How the strain normal to the plane of TiZnO3 (R-3) depends on biaxial strain in the (11-20) plane: status of the search

My target is a strain normal to the plane of −2.1 % for TiZnO3 (R-3), with a tolerance of 0.2 %. I vary the biaxial strain in the (11-20) plane and calculate each setting with PBEsol in Quantum ESPRESSO. Runs are possible only at -2.4, -1.2, +1.2 and +2.4 %, so the answer has to come from these settings.

I started at −1.2 %, which gives 1.1 %.

The value so far was too high. Since a crystal that is stretched in a plane usually gets thinner across it, I moved to +2.4 %, on the side this points to, and obtained −2.0 %.

This is within the tolerance, so I stopped the search after two runs.